Which of 12 crystals of space group R3m has a Grüneisen parameter of 0.70, within 0.01? The Grüneisen parameter was calculated for one candidate at a time with PBEsol in Quantum ESPRESSO.

The Debye temperature of each candidate is known from earlier calculations and is listed in the table below.

```
candidate  elastic Debye temperature (K)
GaInN2                               457
AlBN2                               1070
AlBP2                                690
ScInN2                               402
AlBAs2                               469
AlBSbN                               466
AlBPN                                910
MgGeN2                               582
AlBAsN                               705
Al2SbAs                              322
Al2AsP                               444
B2SbAs                               548
```

Earlier results for crystals of space group R3m show that those with a higher Debye temperature mostly have a larger Grüneisen parameter. This tendency guides the choice of the next candidate.

For AlBN2, the first candidate, the calculated Grüneisen parameter is 1.36. To lower the result, a candidate with a lower Debye temperature is needed. ScInN2, at 402 K, gives 0.70. The result falls within the tolerance, so this crystal is the one that was looked for, and the search ends after two runs.